We want the pressure at which the lattice parameter a of BeTe (zinc blende) comes to 5.5947 Å, give or take 0.0030 Å, and we are finding it with PBEsol in GPAW. For now, the set of settings we can run is limited to 0, 0.5, 1, 1.5 and 2 GPa.

The first run, at 0 GPa, gives 5.6096 Å. So far the result is too high. Since pressure usually shortens the lattice parameters, we moved to 1 GPa next, and that gave 5.5798 Å.

The linear estimate from the two most recent runs is about 0.50 GPa, so we went to the nearest available setting, 0.5 GPa. That gives 5.5945 Å. That result falls inside the tolerance, which completes the search.